Target: a transverse strain of 0.22 % for CaC2 (I4/mmm), with a tolerance of 0.04 %. The setting to vary is the strain along [110] under uniaxial stress, and the calculations use PBEsol+D3 in SIESTA. The settings available for the runs are -3, -1.5, +1.5 and +3 %, and no others.

Run one is at -3 %. It gives 0.41 %.

The current value is too high. From physics, a crystal that is stretched in one direction usually shrinks across it. That points us to -1.5 %, and the run gives 0.21 %.

The result matches the target within the tolerance, so we stop here.

Interpolation between the runs puts the exact value of 0.22 % at roughly -1.58 %.